We search for the biaxial strain in the (001) plane that brings the volume per atom of NiPdSi2 (P2_1/m) to 13.52 Å³ ± 0.01 Å³, using PET-MAD-S 1.6 in UPET 0.3.1. The accessible settings are limited to -0.75, 0, +0.75 and +1.5 %.

Starting from 0 % gives 13.39 Å³. The value so far is too low. Since stretching a crystal usually gives it more volume, the next run uses +1.5 %, which gives 13.52 Å³. With the result this close to 13.52 Å³, within the tolerance, no further runs are needed. The search took two runs.